The biaxial strain in its plane at which MoO3 (single layer) reaches a target ionisation energy

Which biaxial strain in its plane yields an ionisation energy of 8.63 eV (within 0.01 eV) for MoO3 (single layer)? We answer with PBEsol calculations in ABINIT. Only -1.2, 0, +1.2 and +2.4 % are available as settings for the runs.

We begin with +1.2 %. The result is 8.57 eV. The result lies below the target. To find the direction, we run at +2.4 %, which yields 8.64 eV. This matches the target 8.63 eV within the tolerance, so no further run is needed. The search uses two runs. If we interpolate between the runs, the value reaches exactly 8.63 eV at about +2.23 %.